Volume per atom of CuO (P4_2/mmc) as a function of biaxial strain in the (001) plane

The objective is a volume per atom of 10.68 Å³ for CuO (P4_2/mmc), to within 0.02 Å³, by adjusting the biaxial strain in the (001) plane. Each run is a PET-MAD-S 1.6 calculation in UPET 0.3.1. Only the following settings can be evaluated: -0.8, 0, +0.8 and +1.6 %.

An initial run is made at +0.8 % and gives 10.80 Å³. At this stage the result is too high. It is known that stretching a crystal usually gives it more volume. The search therefore moves to -0.8 %, where the value is 10.57 Å³. A straight line through the last two runs reaches the target at about -0.03 %. The nearest available setting is 0 %, which gives 10.68 Å³. The result agrees with the target of 10.68 Å³ within the tolerance, so no further runs are needed.

A summary of the runs, arranged in the order in which they were made, is given in the following table.

| strain (%) | volume per atom (Å³) |
|---|---|
| 0.8 | 10.80 |
| -0.8 | 10.57 |
| 0 | 10.68 |